We want to find, among 12 crystals that contain tungsten, one with a density of states near the Fermi level of 1.5 states/eV per atom, give or take 0.1 states/eV per atom. I calculate the density of states near the Fermi level with LDA (VWN) in FLEUR MaX-R8.1 for one candidate after the other. These values were computed on structures that had already been relaxed with PBEsol. The table below gives the known mean atomic mass of each candidate.

```
candidate	mean atomic mass (u)
Ta2WMo2 (Fmmm)	148
NbW2Mo (Cmm2)	139
HfWN2 (P-6m2)	98
TiNiCuW (P4mm)	88
NbWGe4 (P4/mmm)	95
NbW3 (P4/mmm)	161
WSiC2 (P3m1)	59
TiCuAgW (P4mm)	101
WSi2 (I4/mmm)	80
Hf4WC5 (R-3m)	96
WB4 (Immm)	45
HfW (CsCl type)	181
```

Among crystals that contain tungsten, a higher mean atomic mass has mostly gone with a higher density of states near the Fermi level in earlier results. That helped decide which candidate to try.

1. The first calculation, for NbW2Mo, gave 0.4 states/eV per atom.
2. That is too low, so the next candidate has a higher mean atomic mass: HfW, with 181 u. It gave 1.5 states/eV per atom.

That matches the target of 1.5 states/eV per atom within the tolerance, so this is the crystal I was looking for. It took two runs to find it.